We look among 14 point defects in crystals that contain oxygen for one whose maximum gap near the Fermi level equals 1.722 eV to within 0.070 eV. Each candidate in turn receives an SOGGA calculation in VASP.

The following table gives, for every candidate, the distance to the site's neighbours known from earlier calculations.

| candidate | crystal structure | defect | mean distance to neighbours (Å) |
|---|---|---|---|
| HfSiO4 | I4_1/amd | Ru-doped, cell of 48 atoms | 2.20 |
| ZrO2 | P2_1/c | Ni-doped, cell of 24 atoms | 2.08 |
| CuScO2 | P6_3/mmc | Hf-doped, cell of 32 atoms | 2.08 |
| HfNb3O6 | R-3 | Zr-doped, cell of 40 atoms | 2.10 |
| MgO2 | Pa-3 | Se-doped, cell of 48 atoms | 1.82 |
| TiO2 | P4_2/mnm | Sn-doped, cell of 24 atoms | 2.05 |
| SrTiO3 | I4/mcm | Se-doped, cell of 40 atoms | 2.00 |
| AlCuO2 | P6_3/mmc | 25% Pb | 2.31 |
| CaV2O6 | C2/m | Se-doped, cell of 54 atoms | 2.19 |
| Zn4GeSnO8 | F-43m | Cd-doped, cell of 28 atoms | 2.24 |
| Ba2SnO4 | I4/mmm | Bi-doped, cell of 35 atoms | 2.19 |
| MgMoO4 | P2/c | V-doped, cell of 24 atoms | 1.79 |
| Bi2SeO2 | I4/mmm | Au-doped, cell of 25 atoms | 2.54 |
| GeO2 | P4_2/mnm | Pt-doped, cell of 24 atoms | 1.97 |

The choice of the next candidate follows a trend seen in earlier results for point defects in crystals that contain oxygen: a larger distance to the site's neighbours mostly comes with a smaller maximum gap near the Fermi level.

A first calculation, for Ru-doped HfSiO4, returns 1.520 eV.

We are below the target and move to Se-doped CaV2O6, whose distance to the site's neighbours of 2.19 Å is smaller. This gives 1.685 eV.

This is the crystal the search looks for, and the search ends after two runs.